**On the biaxial strain in the (001) plane required for a given Fermi velocity of TiNbSi2 (Cmmm)**

At what biaxial strain in the (001) plane does the Fermi velocity of TiNbSi2 (Cmmm) reach 4.150 ×10⁵ m/s, to within 0.010 ×10⁵ m/s? This question is addressed here by calculations with PBEsol in VASP 6.6.1. The set of settings at which calculations were possible is limited to -2.4, -1.2, 0, +1.2 and +2.4 %.

The first calculation, at 0 %, gives 4.245 ×10⁵ m/s. The result exceeds the target, but one run alone does not show which way to move. A second run at +2.4 % gives 4.072 ×10⁵ m/s.

A linear estimate from the last two runs places the target near +1.3 %. The closest setting that can be used is +1.2 %, and there the value is 4.157 ×10⁵ m/s. With this result inside the tolerance, the search is complete after three runs.

All of the calculations mentioned in the preceding paragraphs are summarised below in chronological order.

| strain (%) | mean Fermi velocity (×10⁵ m/s) |
|---|---|
| 0 | 4.245 |
| 2.4 | 4.072 |
| 1.2 | 4.157 |